The question is at which pressure the volume per atom of Ag5I2F3 (Immm) reaches 18.402 Å³, within 0.070 Å³. Calculations with PBE+D3(BJ) in GPAW answer it. Calculations are available only at 0, 1.5, 3 and 4.5 GPa, so the answer must be chosen from these settings.

In the first run, at 1.5 GPa, the value obtained is 18.814 Å³. The value so far is too high. Since pressure lowers the volume per atom, the next run uses 3 GPa, which gives 18.377 Å³. The result is within the tolerance, which ends the search after two runs.